**Finding the pressure that gives SiGeC (Ima2) a chosen volume per atom**

The question is at which pressure the volume per atom of SiGeC (Ima2) reaches 12.957 Å³, within 0.050 Å³. Calculations with r2SCAN in VASP answer it. Runs are available only at 0, 3, 6 and 9 GPa.

The first run, at 0 GPa, gives 13.638 Å³. The result so far is too high. Since pressure lowers the volume per atom, the next setting is 3 GPa. It gives 13.267 Å³.

By a linear estimate from the last two runs, the target lies at about 5.5 GPa. The next run is at 6 GPa, the closest setting. It gives 12.951 Å³. This is within the tolerance. The search ends here.

Every run described so far appears in the table below, in the order in which it was done.

| pressure (GPa) | volume per atom (Å³) |
|---|---|
| 0 | 13.638 |
| 3 | 13.267 |
| 6 | 12.951 |